The question here is at which strain along [010] under uniaxial stress the effective hole mass of Si5GeN8 (Pm) reaches 1.026 mₑ, within 0.005 mₑ. Calculations with PBEsol in VASP are used to answer it. Calculations are available only at the following settings: -1, 0, +1 and +2 %.

At 0 %, the first run gives 1.068 mₑ. The value is too high, and the direction to move is not yet known, so a second run follows at +2 %. It yields 1.026 mₑ. The result lies within the tolerance of the target value, so no further runs are needed.